### Finding a crystal of the required band gap among crystals that contain cadmium

Aim: find among 11 crystals that contain cadmium one whose band gap is 1.283 eV, within 0.070 eV. Candidates are run one by one with PBEsol in SIESTA. The formation energy of each candidate is known from earlier calculations:

| candidate | structure | formation energy (eV/atom) |
|---|---|---|
| CdTe | rock salt | −0.2477 |
| CdAg2Sn | Heusler | 0.0162 |
| MgZn2CdO4 | Amm2 | −1.6727 |
| CdTe | P3_121 | −0.2609 |
| La2Mg5Cd3 | C222 | −0.0879 |
| Mg3CdO4 | Pm | −2.2850 |
| GaCd2AgS4 | Pmn2_1 | −0.5899 |
| Mg3Cd2Se2S3 | R3m | −1.0461 |
| Cd5HgSeS5 | P3m1 | −0.6198 |
| MgZnCdHgTe4 | Aem2 | −0.3812 |
| ZnCdSeS | R3m | −0.6398 |

Previous results suggest that, for crystals that contain cadmium, the band gap is mostly smaller where the formation energy is higher. Candidates are picked with this in mind. The first candidate is Cd5HgSeS5, and its band gap comes out as 0.625 eV. Too low. Moving to a lower formation energy, we try Mg3Cd2Se2S3 (−1.0461 eV/atom), which gives 1.819 eV. Linear estimate from the last two results: a formation energy of about −0.8547 eV/atom. The closest remaining candidate is ZnCdSeS, at −0.6398 eV/atom, which gives 1.293 eV. That matches the target of 1.283 eV. Search closed after three runs.